**Share of P replaced by Sb and the lattice parameter a of NaMgP (P6_3mc)**

At which share of P replaced by Sb does the lattice parameter a of NaMgP (P6_3mc) reach 4.467 Å, within 0.020 Å? Calculations with r2SCAN in GPAW 26.7.0 answer this. We can compute results at 0, 25, 50, 75 and 100 %, and at no other setting.

We start at 50 %. The result is 4.517 Å. This lies above the target. To learn which way to go, a second run follows at 75 %. It yields 4.640 Å.

The direction was wrong. A run at 25 %, on the other side, gives 4.408 Å. Between the neighbouring settings 25 % and 50 %, the result passes the target of 4.467 Å. Neither result is within the tolerance. The closest value is 4.517 Å, from 50 %. A straight line between the two points meets the target at about 39 %.